We searched for the strain along [001] under uniaxial stress that brought the mean nearest-neighbour distance of Sc2GaN3 (I4/mmm) to 2.04 Å, within 0.01 Å, using MACE-MPA-0 calculations in MACE 0.3.16. Only the settings -4.5, -3, -1.5 and 0 % were accessible to the calculations.

The first run, at −1.5 %, gave 2.11 Å. So far the value had been too high. It is established that stretching a crystal usually moves its atoms apart, so −3 % was chosen for the next run, and it gave 2.07 Å. From the last two runs, a linear estimate placed the target near −4.1 %. We used the closest available setting, −4.5 %, and obtained 2.04 Å. This met the requirement, and no further runs were made.